### Pressure as a control on the density of states near the Fermi level of Zr8Mo4CN3 (P-3m1)

We ask at which pressure the density of states near the Fermi level of Zr8Mo4CN3 (P-3m1) reaches 0.865 states/eV per atom, within 0.004 states/eV per atom, and answer with r2SCAN calculations in the unnamed code. We treat the settings as a discrete list: 0, 4, 8 and 16 GPa. A run at any value outside this list is not possible.

At 0 GPa, our first run yields 0.899 states/eV per atom. Our first choice is the setting at one end of the range, and the result is too high. Only one side is left to search. We continue with 4 GPa, which gives 0.881 states/eV per atom. We fit a straight line to the last two runs and read off about 7.6 GPa. The run at 8 GPa, nearest to that, gives 0.863 states/eV per atom. That value lies close enough to the target, 0.865 states/eV per atom, and we stop after three runs.